We have 14 crystals of three elements. We want one with a maximum atomic spin moment of 7.12 μB, give or take 0.20 μB. Each candidate is calculated separately with PBE+U in VASP 6.6.1.

Earlier calculations give the volume per atom of each candidate. The table below lists these values.

```
candidate,structure,volume per atom (Å³)
Eu2MgRu2,P4/mbm,24.1
Gd5Al2Ni2,Pbam,23.6
GdV2Fe10,Immm,13.0
EuAl3Pd2,P6/mmm,18.9
LaV5O12,R-3m,13.0
Fe2Se3O9,P6_3/m,15.4
Gd2Ir3Si5,Ibam,16.9
Cr4CdO9,P4/n,12.5
EuMnIn4,Pmma,25.0
Ni7PbO12,R-3,9.8
EuCo5As3,Cmcm,14.7
BaFe7O9,Pmm2,12.1
K3GdF6,P2_1/c,19.9
Eu2Ge4Sn3,Cmce,25.9
```

Earlier results for crystals of three elements show a trend. Those with a larger volume per atom mostly have a larger maximum atomic spin moment. We use this to guide our choice.

We start with Gd2Ir3Si5. The calculation gives 6.90 μB. The value lies below the target. The next candidate should have a larger volume per atom. EuAl3Pd2 has 18.9 Å³, and it gives 6.74 μB. The result for EuAl3Pd2 moved away from the target. This goes against the rule of thumb. So the volume per atom is not all that counts. We continue the search. As the result falls short of the target, we turn to a crystal with a larger volume per atom, namely K3GdF6 (19.9 Å³), which yields 6.83 μB. By a straight line through the last two points, the target lies near 23.1 Å³ in volume per atom. Gd5Al2Ni2 (23.6 Å³) is nearest and gives 7.02 μB. This crystal is the one we wanted. The search ends after four runs.